Here, PET-MAD-S 1.6+D3(BJ) calculations in UPET 0.3.1 locate the biaxial strain in the (001) plane that gives GaInAsP (Pmn2_1) a strain normal to the plane of 1.002 % to within 0.200 %. Only the settings -2, -1, +1 and +2 % are available for this search.

The search begins at +1 %, which yields −1.036 %. The current value is too low. It is known that a crystal that is stretched in a plane usually gets thinner across it. This points the search to −1 %, and the run there gives 1.024 %. This lies within the tolerance, so the search stops here. Between the runs, interpolation gives about −0.98 % for exactly 1.002 %.